This search covers 10 crystals of three elements. The goal is an elastic constant C13 of 54.3 GPa, within 3.0 GPa. Each candidate is calculated in turn with PBEsol in VASP.

Earlier calculations give the mean nearest-neighbour distance for every candidate. They are listed here.

| candidate | structure | mean nearest-neighbour distance (Å) |
|---|---|---|
| LiInSe2 | R-3m | 2.7579 |
| Sc2GaN3 | P-3m1 | 2.1854 |
| Ta2WN3 | P-6 | 2.0666 |
| MgPbN2 | R-3m | 2.3021 |
| LaLuO3 | P-6m2 | 2.2888 |
| LiNbCl6 | R-3 | 2.3780 |
| FePbO2 | P4/mmm | 2.3787 |
| Ca2MgO3 | P-3m1 | 2.2788 |
| Sc2Ni3S2 | R-3m | 2.2969 |
| Na2AgI3 | P-3m1 | 3.0983 |

Earlier results for crystals of three elements show a trend. Those with a larger mean nearest-neighbour distance mostly have a lower elastic constant C13. This trend guides the choice of candidates.

First, LiInSe2 is calculated. It gives 21.4 GPa. The last result is too low. A smaller mean nearest-neighbour distance should help, so LiNbCl6 (2.3780 Å) is calculated. It gives 8.8 GPa. This goes against the rule of thumb. LiNbCl6 moved the result away from the target. Factors other than the mean nearest-neighbour distance play a part. We need a higher value and therefore a smaller mean nearest-neighbour distance. The next candidate, Sc2GaN3 (2.1854 Å), yields 102.8 GPa. The linear estimate for the mean nearest-neighbour distance is about 2.2848 Å. Of the remaining crystals, LaLuO3 is closest, at 2.2888 Å. The value is 53.1 GPa. This crystal reaches 54.3 GPa within the tolerance. The search stops here.